The question was what biaxial strain in the (0001) plane brings the density of GeSn2C (P6_3mc) to 5.89 g/cm³, give or take 0.01 g/cm³. I searched for the answer with MACE-MPA-0 in MACE. I can't choose the setting freely. The runs can be done at -1, 0, +1 and +2 % and at no other values.

The first calculation was at 0 %. It came out at 6.02 g/cm³. The last result was too high, and since stretching a crystal usually lowers its density, +2 % was the sensible next setting. That run gave 5.89 g/cm³. This meets the target of 5.89 g/cm³ within the tolerance, and I ended the search after two runs.